Screening of films with (110) faces that contain phosphorus for ionisation energy

The search seeks, among 11 films with (110) faces that contain phosphorus, one with an ionisation energy of 5.389 eV to within 0.090 eV, calculating each candidate in turn with PBE in GPAW. The mean nearest-neighbour distance of each candidate, known from earlier calculations, is listed below.

| candidate | crystal structure | film | mean nearest-neighbour distance (Å) |
|---|---|---|---|
| GaAlP2(110) | I-42d | 9.6 Å | 2.3678 |
| Al3As2P(110) | – | 12 Å, P at the surface | 2.4139 |
| YPbPSe(110) | P4/mmm | 11.8 Å | 2.8425 |
| In2SbP(110) | – | 9 Å, P at the surface | 2.6716 |
| Al3PN2(110) | Cmc2_1 | 15.1 Å | 1.9746 |
| Sr3Ca6BiAs2P3(110) | – | 9 Å, As at the surface | 2.8926 |
| InP(110) | zinc blende | 12.6 Å | 2.5545 |
| ZnGeP2(110) | I-42d | 7.8 Å | 2.3246 |
| B2SbP(110) | – | 8 Å, P at the surface | 2.0485 |
| LiPS3(110) | C2/m | 22.5 Å | 2.1366 |
| AlP(110) | zinc blende | 15.6 Å | 2.3657 |

In earlier results for films with (110) faces that contain phosphorus, those with a larger mean nearest-neighbour distance mostly showed a lower ionisation energy. Candidates are chosen with this in mind.

Calculation begins with InP(110), whose ionisation energy is 5.193 eV.

To raise the result, GaAlP2(110), with a smaller mean nearest-neighbour distance of 2.3678 Å, is calculated next: 5.559 eV.

The last two results, joined by a straight line, point to a mean nearest-neighbour distance near 2.4545 Å. Among those left, Al3As2P(110) at 2.4139 Å is closest, and it gives 5.314 eV.

This crystal is therefore the one sought, and the search ends.